The volume per atom of Co3Ni2Si10 (C2/m) was to be brought to 12.57 Å³, within 0.02 Å³, by choice of the biaxial strain in the (001) plane. The runs used PET-OMat-S in UPET. The set of settings was fixed in advance at -4.5, -3, -1.5 and 0 %, so runs could be made at these values only.

The run at 0 % came first and gave 12.89 Å³. The result up to this point was too high, and stretching a crystal usually gives it more volume. The search therefore went on with −3 %, which gave 12.57 Å³. With this the target was reached within the tolerance. The search took two runs in total.